For BN (P6_3/mmc), we seek the strain along [1-100] under uniaxial stress at which the phonon-limited hole mobility at 300 K across the stress equals 83 cm²/(V s) within 3 cm²/(V s), using r2SCAN+rVV10 calculations in VASP 6.6.1. For the mobility, the bands were fitted to HSE06 in VASP, and the electron–phonon couplings come from a GGA in Quantum ESPRESSO. For reference, the available settings are 0, +1.2, +2.4 and +3.6 %, and no others.

Starting at 0 %, the calculation gives 70 cm²/(V s). Since the first run already used the outermost setting and fell short, only one side of the range is left to try. With +2.4 %, the value comes out at 104 cm²/(V s). The last two points define a straight line that meets the target at about +0.9 %. At +1.2 %, the closest available setting, the value is 83 cm²/(V s). The value is now close enough to 83 cm²/(V s), and the search ends after three runs.

Each run mentioned above is listed here, from first to last.

```
strain (%)	phonon-limited hole mobility at 300 K across the stress (cm²/(V s))
0	70
2.4	104
1.2	83
```